Question: which of the 15 crystals of space group I4/mmm reaches a density of 5.64 g/cm³, within 0.20 g/cm³? It is answered by calculating one candidate at a time with vdW-DF-cx in SIESTA 5.4.2. For all candidates, the mean atomic mass is given below:

| candidate | mean atomic mass (u) |
|---|---|
| Li3SbO4 | 26 |
| Zr2HfO6 | 51 |
| MgAg6 | 96 |
| CdAg2 | 109 |
| Al6Cu2Ru | 43 |
| La2NiO4 | 57 |
| Nb2Se5 | 83 |
| BaRh2P2 | 81 |
| K2NaCl3 | 35 |
| Bi2SeO2 | 106 |
| NbSi2 | 50 |
| SnF4 | 39 |
| Ca2GeO4 | 31 |
| BaCu2S2 | 66 |
| VSi2 | 36 |

Since earlier results for crystals of space group I4/mmm mostly pair a higher mean atomic mass with a higher density, this trend directs the search.

1. First comes Li3SbO4. Its density is 4.50 g/cm³.
2. Since the value is too low, the search moves to a higher mean atomic mass. The choice is SnF4 (39 u), which gives 4.65 g/cm³.
3. The result lies below the target, so Zr2HfO6, whose mean atomic mass is higher at 51 u, is tried. It gives 7.73 g/cm³.
4. A straight line through the last two results puts the target at a mean atomic mass of about 43 u. Of the crystals left, Al6Cu2Ru comes nearest (43 u) and gives 4.35 g/cm³.
5. Next comes NbSi2, whose mean atomic mass of 50 u is nearest to 46 u, where a straight line through the last two results reaches the target. It gives 5.61 g/cm³.

That matches the target of 5.64 g/cm³, and the search stops after five runs.